## The band gap of crystals that contain cadmium and a search for a target value

Using SIESTA 5.4.2 with RPBE, the band gap is calculated for one candidate at a time, to find which of 9 crystals that contain cadmium has a value of 2.97 eV, within 0.09 eV. The crystal structures used here had been relaxed beforehand with a different method, PBE. The following table gives the mean atomic mass of all candidates, which is known beforehand.

| candidate | structure | mean atomic mass (u) |
|---|---|---|
| Mg3Cd3Te2SeS3 | P31m | 70 |
| CdTiO3 | R-3 | 42 |
| Mg2Cd2HgSe5 | P3m1 | 87 |
| Mg2ZnCd4S7 | R-3m | 56 |
| MgCdSe2 | P6_3mc | 74 |
| LiCd | Fd-3m | 60 |
| Mg2ZnCdS4 | P3m1 | 44 |
| Ba3Cd2As4 | C2/m | 104 |
| Mg2ZnCd4HgTe8 | Imm2 | 112 |

Earlier results for crystals that contain cadmium show that those with a higher mean atomic mass mostly have a lower value of the band gap. This was used to guide the choice of candidates.

1. The first calculation is for Mg2ZnCd4S7 and gives 0.68 eV.
2. The result lies below the target, so CdTiO3 is tried next, as its mean atomic mass is lower (42 u). It gives 3.03 eV.

With this value inside the tolerance, this crystal is the one that was looked for.